Calculations with PBEsol in GPAW 26.7.0 were made, one candidate at a time, to find which of 8 crystals of the Cu3Au type had a longitudinal speed of sound of 4.40 km/s within 0.08 km/s. The mean atomic mass of each candidate was already known and is listed below.

| candidate | mean atomic mass (u) |
|---|---|
| Ni3Sn | 74 |
| ScNi3 | 55 |
| ScPd3 | 91 |
| CeSn3 | 124 |
| PtRu3 | 125 |
| ScPt3 | 158 |
| ScAl3 | 31 |
| NiCu3 | 62 |

For crystals of the Cu3Au type, a higher mean atomic mass had mostly gone with a lower longitudinal speed of sound in earlier results, and this was used to decide which candidate to try.

For CeSn3, the first candidate, the longitudinal speed of sound came out as 3.88 km/s. Being too low, the result pointed to a lower mean atomic mass. Ni3Sn (74 u) was calculated next and gave 5.62 km/s. Since the value exceeded the target, ScPd3, with its higher mean atomic mass of 91 u, was taken next, giving 5.18 km/s. Search stopped after three runs. The results and the guiding rule placed the mean atomic mass of the wanted crystal between 91 u and 124 u. No candidate left untried had a mean atomic mass in that interval. Closest result: CeSn3, with 3.88 km/s.